Using r2SCAN+D3(BJ) in VASP, we seek the biaxial strain in the (0001) plane for which the in-plane stress of TaWMoS6 (P3m1) comes to 3.992 GPa, allowing a tolerance of 0.400 GPa. Runs were possible at -1.5, -0.75, +0.75 and +1.5 % and at no other settings, which limits the question to these points.

The search opens with a run at -0.75 %, which gives -2.490 GPa.

The value so far was too low. Because more stretching needs more tensile stress, the next run used +0.75 %, which gave 1.964 GPa.

From the last two runs, a linear estimate puts the target at roughly +1.43 %. At +1.5 %, the closest setting available, the result is 4.022 GPa.

The value is therefore acceptable, and the search concludes after three runs in total.